To find which of 8 crystals that contain germanium had a band gap of 3.3 eV (tolerance 0.1 eV), I calculated the band gap candidate by candidate using Quantum ESPRESSO with PBEsol.

For each candidate, the mean nearest-neighbour distance from earlier calculations is shown in the table.

| candidate | structure | mean nearest-neighbour distance (Å) |
|---|---|---|
| HfCo2Ge | P4/mmm | 2.5689 |
| TiW2MoGe8 | Pm | 2.5871 |
| CoPd2RuGe2 | P-6m2 | 2.4850 |
| W2Mo2Si5Ge3 | Pm | 2.5970 |
| Ge2OF5 | C2/m | 1.8399 |
| MgGeP2 | I-42d | 2.3799 |
| Ge3SnO8 | C2/m | 1.9049 |
| SiGe5N8 | F-43m | 1.8835 |

In earlier results for crystals that contain germanium, the band gap was mostly smaller when the mean nearest-neighbour distance was larger, which I used to pick the next candidate. First I calculated TiW2MoGe8. Its band gap was 0.0 eV. The result was below the target, so the next candidate needed a smaller mean nearest-neighbour distance. I chose Ge2OF5 (1.8399 Å), which gave 3.3 eV. With this crystal inside the tolerance, the search was complete after two runs.